Among 14 crystals of three elements, which reaches an effective electron mass of 0.573 mₑ to within 0.020 mₑ? Quantum ESPRESSO calculations with AM05, one candidate at a time, will tell. All crystal structures had been relaxed with PBE before these calculations. The candidates and their band gaps, as obtained in earlier calculations:

\begin{tabular}{lrr}
\hline
candidate & structure & band gap (eV) \\
\hline
SiGeO4 & P6\_3 & 4.01 \\
Lu2InN3 & Immm & 1.39 \\
In2Si2O7 & C2/m & 2.64 \\
MgHgF4 & Cmmm & 1.96 \\
HgSO4 & F-43m & 1.37 \\
SiGe3O8 & P3 & 3.26 \\
ScBi3O6 & P-3m1 & 1.01 \\
MgSiN2 & R3m & 1.47 \\
YTaO4 & P2\_1 & 3.14 \\
LiBiO3 & R-3 & 1.12 \\
ScIn3O6 & P-3m1 & 1.08 \\
HfGeO4 & P-4m2 & 0.93 \\
Al3Ga2As5 & I-4m2 & 0.93 \\
Ga4As3P & Cm & 0.40 \\
\hline
\end{tabular}

Among crystals of three elements, a larger band gap has mostly gone with a larger effective electron mass in earlier results, and the search uses this.

1. Starting with Lu2InN3, the effective electron mass comes out at 0.360 mₑ.
2. Since that is too low, MgSiN2, with a larger band gap of 1.47 eV, is next. Result: 0.260 mₑ.
3. The result for MgSiN2 moved away from the target, against the rule of thumb, so the band gap is not all that matters. Since that is too low, In2Si2O7, with a larger band gap of 2.64 eV, is next. Result: 0.346 mₑ.
4. Below the target. Next is SiGe3O8, whose band gap is larger at 3.26 eV, with a result of 0.524 mₑ.
5. The value falls short of the target, so the next candidate has a larger band gap. SiGeO4, at 4.01 eV, gives 0.563 mₑ.

That is the crystal sought. Search complete after five runs.